## Progress on finding the biaxial strain in the (100) plane that gives Cd3Te2S (I-4m2) the wanted mean nearest-neighbour distance

At what biaxial strain in the (100) plane does the mean nearest-neighbour distance of Cd3Te2S (I-4m2) come to 2.7296 Å, within 0.0010 Å? To answer this, we ran calculations with PBE in CP2K at a sequence of settings. The set of settings we were able to run comprises -1, 0, +1 and +2 % and nothing else.

At 0 %, the first calculation returned 2.7419 Å. Since stretching a crystal usually moves its atoms apart, and the value found so far was too high, the search shifted to -1 %, where the result was 2.7301 Å. Since this is within the tolerance, the search was complete.